MACE-MPA-0 calculations in MACE 0.3.16 are used to find the biaxial strain in the (0001) plane that gives HfNb4C5 (R-3m) a mean nearest-neighbour distance of 2.270 Å. A result within 0.002 Å counts as a match. Runs are available only at -1.2, 0, +1.2 and +2.4 %.

The first run, at 0 %, gives 2.260 Å. A value that is too low calls for a change of setting. It is known that stretching a crystal usually moves its atoms apart. This points to +2.4 %. With +2.4 %, the value is 2.282 Å. The next setting comes from a straight line through the last two runs, which gives about +1.1 %. The nearest available choice is +1.2 %. The run there gives 2.271 Å. That is within the allowed distance from 2.270 Å. The search is complete.